**Selecting a crystal by elastic constant C11 from crystals of space group I4/mmm that contain selenium**

We search 9 crystals of space group I4/mmm that contain selenium for an elastic constant C11 of 67.0 GPa, within 4.0 GPa, running SevenNet-0 in SevenNet 0.13.0 on a single candidate at each step.

The table below collects the mean nearest-neighbour distance of the candidates from earlier calculations.

```
candidate   mean nearest-neighbour distance (Å)
Ge3Te2Se                                 2.8719
Al2SeO2                                  2.1215
Mg4CuSe5                                 2.6793
Bi2SeO2                                  2.5371
Mg5SeS4                                  2.5907
Nb2Se5                                   2.4659
Sb2SeO2                                  2.4508
Ga2SeO2                                  2.2179
Sn4PbTe4Se                               3.1393
```

For crystals of space group I4/mmm that contain selenium, earlier results indicate that the mean nearest-neighbour distance and the elastic constant C11 mostly move in opposite directions. The search therefore picks candidates by their mean nearest-neighbour distance.

First, we calculate Ge3Te2Se and obtain 105.3 GPa.

This is too high, so the next candidate has a larger mean nearest-neighbour distance: Sn4PbTe4Se, at 3.1393 Å. It gives 65.1 GPa.

That identifies the crystal in question, which ends the search after two runs.